The task is to find the biaxial strain in the (0001) plane that brings the mean nearest-neighbour distance of HfTi6C7 (R-3m) to 2.1381 Å within 0.0020 Å. To this end, calculations were performed with PBE in VASP. Runs are possible at -4.5, -3, -1.5 and 0 % and at no other settings.

The initial run was made at 0 % and produced 2.1861 Å. The value obtained so far is too high. Since stretching a crystal usually moves its atoms apart, the next run was made at -3 %, which gives 2.1545 Å. A linear estimate from the last two results places the target at about -4.6 %. The run was made at -4.5 %, the closest setting available, and yielded 2.1392 Å. This lies within the tolerance of the target, and the search is concluded after three runs.